Using VASP 6.6.1 with mBJ, we search for the strain along [010] under uniaxial stress at which the band gap of Si5GeN8 (Pm) comes to 4.778 eV within 0.020 eV. We used crystal structures relaxed earlier with PBE. The calculations are limited to a fixed set of settings, namely -1.5, 0, +1.5 and +3 %.

We start at 0 %, which gives 5.104 eV. This is too high, and a single run does not show which way to go, so a second run follows at +3 %. It gives 4.768 eV. That is within the tolerance, so the search stops here.